Calculations with r2SCAN in GPAW are used to find, among 9 crystals of space group Cm, one with a band gap of 0.60 eV within 0.05 eV. Each calculation treats a single candidate. From earlier calculations, the formation energy of the candidates is as follows.

```
candidate    formation energy (eV/atom)
Al3In2Sb2P3                      −0.408
Si5Ge3Sn2                         0.070
In5AsP4                          −0.387
NbW2Si5Ge                        −0.292
Si2GeC                            0.191
Cu4GeSnTe6                       −0.156
InBi3Te5Se                       −0.306
Mg4TeSeS2                        −1.432
Si11Ge                            0.020
```

The selection relies on a trend found earlier for crystals of space group Cm: a higher formation energy mostly accompanies a smaller band gap.

In5AsP4 is calculated first and gives 0.81 eV. This is too high, so a crystal with a higher formation energy is taken next: NbW2Si5Ge, with a formation energy of −0.292 eV/atom. It gives 0.00 eV. Being below the target, the result points to a crystal with a lower formation energy. For InBi3Te5Se, with −0.306 eV/atom, the calculation gives 0.65 eV. The crystal thus meets the target of 0.60 eV, and no further candidate is examined.